Candidates are calculated one after another until one has a shear modulus of 23.3 GPa, within 2.0 GPa. The pool holds 10 crystals that contain palladium. The method is SevenNet-l3i5 in SevenNet.

Earlier calculations give the formation energy of each candidate. The table lists these values.

```json
[
  {"candidate": "Co3Ni2Pd (P-3m1)", "formation energy (eV/atom)": 0.009},
  {"candidate": "CoNiPd2 (Cm)", "formation energy (eV/atom)": 0.037},
  {"candidate": "FeCoNiPd (P2/m)", "formation energy (eV/atom)": 0.044},
  {"candidate": "Ta6AuPd (Pm-3)", "formation energy (eV/atom)": -0.067},
  {"candidate": "FeNiPdPt (Pmmm)", "formation energy (eV/atom)": -0.142},
  {"candidate": "CoPdGe2 (P2_1)", "formation energy (eV/atom)": -0.263},
  {"candidate": "Ni3Pd2 (C2/m)", "formation energy (eV/atom)": 0.033},
  {"candidate": "La9Pd5Pt (P1)", "formation energy (eV/atom)": -0.730},
  {"candidate": "LuPd4P2 (P4_2/mnm)", "formation energy (eV/atom)": -0.807},
  {"candidate": "Pd4Si3Ge (R3)", "formation energy (eV/atom)": -0.422}
]
```

This search draws on earlier results for crystals that contain palladium. In those, the shear modulus was mostly higher when the formation energy was higher. The next candidate is chosen accordingly. The search starts with Pd4Si3Ge. The result is 13.4 GPa. The result falls short. Next comes CoPdGe2, with a higher formation energy of −0.263 eV/atom. The calculation gives 22.5 GPa. The crystal matches the target within the tolerance. No further candidates are needed.